# Matching a chosen maximum zone-centre phonon frequency without LO shift within crystals of space group P-6m2

We are looking for a crystal with a maximum zone-centre phonon frequency without LO shift of 284.05 cm⁻¹, give or take 20.00 cm⁻¹, among 12 crystals of space group P-6m2. Each candidate is calculated in turn with SevenNet-0, using SevenNet. Values of bulk modulus already calculated for the candidates:

\begin{tabular}{lr}
\hline
candidate & bulk modulus (GPa) \\
\hline
Na6BiP & 18.40 \\
Sc2GaInO6 & 163.08 \\
TiV2CN2 & 260.57 \\
Al2CuAg & 98.88 \\
GaFe6Bi & 108.14 \\
VCr2N3 & 358.22 \\
Cu5Pt3 & 164.98 \\
ScAlIn2O6 & 169.18 \\
Co2CuAg & 145.20 \\
Gd2GaAu2Sb & 72.77 \\
LiNi6P4 & 173.84 \\
Na6BiSb & 16.92 \\
\hline
\end{tabular}

Earlier results for crystals of space group P-6m2 show that those with a higher bulk modulus mostly have a higher maximum zone-centre phonon frequency without LO shift, which guides the choice here. First up is VCr2N3, which gives 682.61 cm⁻¹. That is too high, so a crystal with a lower bulk modulus is next: LiNi6P4, whose bulk modulus is 173.84 GPa. It gives 367.05 cm⁻¹. On a straight line through the last two results, the target would lie at a bulk modulus of roughly 125.34 GPa. Among the remaining candidates GaFe6Bi comes closest, with 108.14 GPa. It gives 277.92 cm⁻¹. This crystal is the one sought, and the search ends.